This search goes through 11 films that contain iridium looking for a density of states near the Fermi level of 0.516 states/eV per atom, within 0.030 states/eV per atom. We run r2SCAN in VASP on one candidate at a time.

The table below collects the mean nearest-neighbour distance of each candidate, taken from earlier calculations.

| candidate | crystal structure | film | mean nearest-neighbour distance (Å) |
|---|---|---|---|
| IrSi2(111) | fluorite | 13.1 Å | 2.428 |
| BaIr2B2(101) | I4/mmm | 11.1 Å | 2.246 |
| Al3Ir(11-20) | R-3m | 7.2 Å | 2.563 |
| Al4CoIr2(0001) | R-3m | 19.9 Å | 2.491 |
| PdIr5(10-10) | P-3m1 | 9.4 Å | 2.646 |
| NiIrSi4(11-20) | R-3m | 3.9 Å | 2.290 |
| NbIrSi(001) | Pnma | 3.6 Å | 2.430 |
| Zr2Ir(101) | I4/mcm | 6.4 Å | 2.665 |
| Ir3W(0001) | P6_3/mmc | 4.4 Å | 2.562 |
| IrRuO4(100) | P-42_1m | 8.9 Å | 1.929 |
| Al2CuIr(110) | Cmme | 6.4 Å | 2.511 |

Earlier results for films that contain iridium show that those with a larger mean nearest-neighbour distance mostly have a higher density of states near the Fermi level. We use this to guide the choice.

The first candidate is IrSi2(111), and it gives 0.432 states/eV per atom. Since we fell short, the next candidate is Al4CoIr2(0001), whose mean nearest-neighbour distance is larger at 2.491 Å. It comes out at 0.503 states/eV per atom. That matches the target of 0.516 states/eV per atom, so this crystal is our answer and the search is done.